Target: mean nearest-neighbour distance of FeSb3 (Im-3) equal to 2.5442 Å (tolerance 0.0007 Å). Varied: strain along [111] under uniaxial stress. Method: PBE, the unnamed code. Runs exist for -2.4, -1.6, -0.8 and 0 % only. Other settings are not covered.

The first run, at 0 %, gives 2.5534 Å. Value so far: too high. Physically, stretching a crystal usually moves its atoms apart. The search therefore moves to −1.6 %, with the result 2.5441 Å. The result matches 2.5442 Å within the tolerance. The search ends after two runs.